The mean nearest-neighbour distance of TiO2 (C2/m) is to be brought to 1.8585 Å, within 0.0009 Å, by choosing the strain along [010] under uniaxial stress. Each run is a PET-OMAD-S calculation in UPET 0.3.1. The runs are restricted to -2, -1, 0, +1 and +2 %, and no other settings are available.

We start at 0 % and obtain 1.8489 Å. At present the value is too low. It is known that stretching a crystal usually moves its atoms apart, so the search moves to +1 %. This gives 1.8532 Å.

Linearly, the target would lie at about +2.2 %. The closest setting available is +2 %. It gives 1.8579 Å. This falls within the tolerance, which ends the search.